Goal: find, among 11 crystals that contain lanthanum, one with a transverse speed of sound of 2.28 km/s (±0.06 km/s). Each candidate is calculated in turn with MACE-MPA-0 in MACE.

Known mean atomic mass of each candidate:

| candidate | mean atomic mass (u) |
|---|---|
| KLaZr2O6 (Pmm2) | 45.6 |
| LaCdPO (R-3m) | 74.6 |
| La3Y3TaNbSe14 (P1) | 93.8 |
| Na2LaNdO4 (I-4m2) | 49.1 |
| La2Al4Ni3Ag3 (Amm2) | 73.8 |
| LaY2ScSi4O14 (C2) | 31.7 |
| SrLaGa8 (C2/m) | 78.4 |
| La3Y3TaNbS14 (P1) | 63.9 |
| Rb2LaLuS4 (C2/m) | 76.6 |
| CaLa2SiO6 (R-3) | 44.2 |
| La4AsN3 (Pm-3m) | 84.1 |

The choice uses a trend from earlier results for crystals that contain lanthanum: where the mean atomic mass is higher, the transverse speed of sound is mostly lower.

First up: La3Y3TaNbSe14, giving 1.73 km/s. Fell short. Next, La2Al4Ni3Ag3, whose mean atomic mass is lower at 73.8 u, gives 2.43 km/s. Linear estimate: the target sits at a mean atomic mass near 78.1 u. Of the remaining candidates, SrLaGa8 (78.4 u) is closest, giving 1.90 km/s. By a linear estimate the target needs a mean atomic mass of about 75.1 u. I ran LaCdPO (74.6 u), the nearest remaining, and got 2.57 km/s. Joining the last two results by a straight line, the target falls at a mean atomic mass of about 76.2 u. Next is Rb2LaLuS4, at 76.6 u: 2.32 km/s. So this one matches 2.28 km/s, and the search ends here.